At which biaxial strain in the (0001) plane does the strain normal to the plane of SiGe2Sn (R3m) reach −1.1 %, within 0.2 %? Calculations with GFN1-xTB in tblite answer this. Values are available at -3, -1.5, +1.5 and +3 %. Other settings have no entries.

The search begins at +3 %, with a result of −2.0 %.
So far the result is too low. We know that a crystal that is stretched in a plane usually gets thinner across it. This points to +1.5 %, which gives −1.1 %.
That is within the tolerance. In total the search took two runs.